Among 11 crystals of two elements, we look for one whose density of states near the Fermi level comes to 0.32 states/eV per atom, with a tolerance of 0.01 states/eV per atom. We compute the density of states near the Fermi level candidate by candidate, using PBE+D3 in VASP 6.6.1. From earlier calculations, I already know the volume per atom of every candidate:

```
candidate           volume per atom (Å³)
InAu (CsCl type)                    20.7
SbO2 (rutile)                       13.8
CaPb3 (Cu3Au type)                  29.5
InTe (rock salt)                    30.3
Au2Bi (P6_3/mmc)                    21.8
NaAs (P4/mmm)                       19.5
Cu3P (P6_3/mmc)                     12.3
ZnAu (CsCl type)                    15.9
LiBi (P4/mmm)                       23.0
Sr3In (Fm-3m)                       39.6
BP (rock salt)                       9.9
```

Earlier results show a trend for crystals of two elements. When their volume per atom is larger, their density of states near the Fermi level is mostly higher as well, so I let this guide the choice.

1. We start with InAu, whose density of states near the Fermi level comes out at 0.44 states/eV per atom.
2. Because the result is too high, we move to a smaller volume per atom and choose SbO2 (13.8 Å³). Its result is 0.32 states/eV per atom.

This matches 0.32 states/eV per atom within the tolerance, so the search ends here after two runs.